Among 12 crystals that contain aluminium, we seek one with a formation energy of -2.628 eV/atom within 0.100 eV/atom. The formation energy is calculated for one candidate at a time with PBE+U in VASP.

Previously calculated values of the volume per atom are available for all candidates and are reported in the table that follows.

| candidate | volume per atom (Å³) |
|---|---|
| MnAlTl2F7 (Imma) | 15.9 |
| Eu5Al2Sb6 (Pbam) | 32.4 |
| BaAl2Ni2O7 (P-1) | 14.6 |
| MnAlW2O8 (Pc) | 11.2 |
| Al2GaCoO6 (R3) | 9.1 |
| V3AlCu3O8 (C2/m) | 13.8 |
| GdEr4Al15 (R-3m) | 19.2 |
| SmEu2Al11 (Immm) | 20.6 |
| VAlFeO4 (Imma) | 10.7 |
| Ca2AlNiO5 (Ima2) | 12.0 |
| SrGdAl3O7 (Cmm2) | 13.5 |
| Gd3AlSe2S4 (Cmc2_1) | 24.8 |

Among crystals that contain aluminium, previous calculations indicate that a larger volume per atom generally accompanies a higher formation energy, and the selection is made accordingly. We begin with MnAlW2O8, for which the formation energy comes out as -2.395 eV/atom. With the result too high, Al2GaCoO6 is selected for its smaller volume per atom (9.1 Å³). Its calculated value is -2.577 eV/atom. Its result meets the target of -2.628 eV/atom, so this is the crystal that was looked for.